We search 10 crystals that contain tin for one whose minimum direct gap equals 0.9 eV within 0.1 eV. Each candidate in turn gets a calculation with mBJ in VASP. A relaxation with PBEsol precedes these calculations and supplies the structures.

The known mean atomic mass of all candidates appears in the following table.

```
candidate            mean atomic mass (u)
Zn2SnO4 (Pbam)                      44.78
Si5Sn (Imm2)                        43.19
Si3Ge2SnN8 (C2)                     32.88
Cd2GeSnO6 (R3)                      51.22
CdCu2SnTe4 (I-42m)                 108.58
Mg3Zn2SnO6 (Cm)                     34.86
ZrTi2SnO8 (I-4)                     36.14
Hf3SnPb2O9 (P4/mmm)                 80.84
Sn3PbTe4 (Pm-3m)                   134.22
Sr2ZrSnO6 (I4/m)                    48.12
```

The choice follows a trend from earlier results for crystals that contain tin: those with a higher mean atomic mass mostly have a smaller minimum direct gap.

1. For ZrTi2SnO8, the first candidate, the calculated minimum direct gap is 3.6 eV.
2. Since the value is too high, we choose Hf3SnPb2O9, with a higher mean atomic mass of 80.84 u. The calculation gives 3.1 eV.
3. Too high, so we pick a crystal with a higher mean atomic mass, namely Sn3PbTe4 at 134.22 u. It yields 0.2 eV.
4. A lower mean atomic mass should raise the value, so we try CdCu2SnTe4 (108.58 u) and find 0.4 eV.

The results collected so far and the rule behind the search point to a mean atomic mass between 80.84 u and 108.58 u. The untried candidates do not reach into this window, so the search closes without a find. Of the crystals computed, CdCu2SnTe4 comes closest, with 0.4 eV.